Which of these 12 crystals that contain silicon has a density of 3.825 g/cm³, to within 0.200 g/cm³? We work through them one at a time with SevenNet-l3i5+D3(BJ) in SevenNet. For every candidate we already know the mean atomic mass. It is listed below.

```
candidate            mean atomic mass (u)
Mg3ZnSi2Sn2O12 (P1)                 31.19
InAgSi2O6 (I-42m)                   37.49
Si5GeN8 (Pm)                        23.22
ZrSi3Sn2O12 (P1)                    33.60
SiO2 (P6_222)                       20.03
SnSiO4 (F-43m)                      35.13
ZrSiGe2O8 (Cmmm)                    32.71
SiGe2Sn3N8 (Cm)                     45.82
Mg2TiSiO6 (R3)                      22.06
ZrSi2N4 (Cc)                        29.06
Si2GeSnO8 (Imm2)                    31.29
Mg2SiGeO6 (Cc)                      24.53
```

To pick candidates we lean on earlier results for crystals that contain silicon: those with a higher mean atomic mass mostly have a higher density.

First up is InAgSi2O6, with a result of 6.778 g/cm³.

Too high. The next candidate is Mg2TiSiO6, with a lower mean atomic mass of 22.06 u, and it gives 3.826 g/cm³.

The result lies within the tolerance, so this crystal is the one we wanted.